Picking one of the crystals of three elements by its effective hole mass

This section searches 12 crystals of three elements for one with an effective hole mass of 0.284 mₑ. A deviation of 0.050 mₑ is allowed. Each candidate is calculated separately with r2SCAN in VASP. Earlier calculations give the minimum direct gap for every candidate. We collect them in the following table.

| candidate | minimum direct gap (eV) |
|---|---|
| Cd4CCl4 (I4/mmm) | 1.351 |
| Li2SnO3 (Cmc2_1) | 2.707 |
| GaB2As3 (Imm2) | 1.132 |
| Li2SiTe3 (Imm2) | 0.481 |
| In2Ge2O7 (C2/m) | 2.684 |
| K3BrO (Pm-3m) | 1.354 |
| AlIn3N4 (C2/m) | 1.688 |
| Si4GeSn (Imm2) | 0.606 |
| YCO (C2/m) | 3.519 |
| TiCdN2 (P3m1) | 0.944 |
| Sr2SiO4 (I4/mmm) | 5.142 |
| YSc2N3 (I4/mmm) | 0.684 |

The choice of candidate follows earlier results. For crystals of three elements, the minimum direct gap and the effective hole mass mostly rise together. I started with K3BrO. The calculation gives 1.360 mₑ. The last result is above the target. So I looked for a smaller minimum direct gap. Si4GeSn has a minimum direct gap of 0.606 eV and gives 0.177 mₑ. The last two results define a straight line. On this line, the target lies at a minimum direct gap of about 0.674 eV. The next candidate is YSc2N3, with 0.684 eV. It gives 0.364 mₑ. After three runs, no matching crystal was found. The search rule and the earlier results set the expected minimum direct gap between 0.606 eV and 0.684 eV. However, no untried candidate has a minimum direct gap in this interval. The nearest result belongs to YSc2N3, with a value of 0.364 mₑ.